### Search over strain along [100] under uniaxial stress for a set effective hole mass in Si2N2O (Cmc2_1)

Calculations with PBEsol, run in GPAW, are used to find the strain along [100] under uniaxial stress at which Si2N2O (Cmc2_1) has an effective hole mass of 1.73 mₑ to within 0.03 mₑ. Each structure had first been relaxed with LDA. No settings other than -1.2, 0, +1.2 and +2.4 % are available for calculation.

The search starts at 0 %, which gives 2.05 mₑ. This is too high, and one run does not show which way to move, so a second run is made at -1.2 %. It gives 2.28 mₑ. The straight line through the two most recent runs meets the target at about +1.7 %. At +1.2 %, the nearest setting, the result is 1.88 mₑ. By a linear estimate the target lies at about +2.1 %. The nearest setting is +2.4 %, and it returns 1.75 mₑ. The result is close enough to the target, and no further runs are needed.

All runs described above are listed below in the order in which they were carried out.

```
strain (%),hole mass (mₑ)
0,2.05
-1.2,2.28
1.2,1.88
2.4,1.75
```